Which of 12 crystals of space group I-42m reaches a transverse speed of sound of 2.2 km/s, within 0.1 km/s? We answer this with PET-OMat-S+D3(BJ) in UPET 0.3.1, calculating one candidate at a time.

Each candidate already has a volume per atom from earlier calculations. The table collects these values.

| candidate | volume per atom (Å³) |
|---|---|
| B4Sb2AsP | 15.005 |
| Ga2CdSnAs4 | 25.560 |
| Ga2CdSiAs4 | 23.428 |
| ScCd2CuS4 | 22.659 |
| Ga2CdGeAs4 | 24.125 |
| Al4Sb2AsP | 25.081 |
| TlAgHg2Te4 | 34.969 |
| K2AlInTe4 | 32.297 |
| Ga4Sb2AsP | 25.056 |
| Cd4TeSeS2 | 28.267 |
| Cu2HgGeTe4 | 28.215 |
| MgCu2GeTe4 | 27.834 |

Earlier results for crystals of space group I-42m show that those with a larger volume per atom mostly have a lower transverse speed of sound. This guides the choice among the candidates. The search begins with Ga4Sb2AsP, which gives 2.6 km/s. Too high, so we choose MgCu2GeTe4, whose volume per atom is larger at 27.834 Å³. Its result is 1.8 km/s. A linear estimate through the last two results gives a volume per atom of about 26.445 Å³ for the target. Ga2CdSnAs4, at 25.560 Å³, comes closest among those left and yields 2.1 km/s. This is the crystal the search looks for, so the search stops.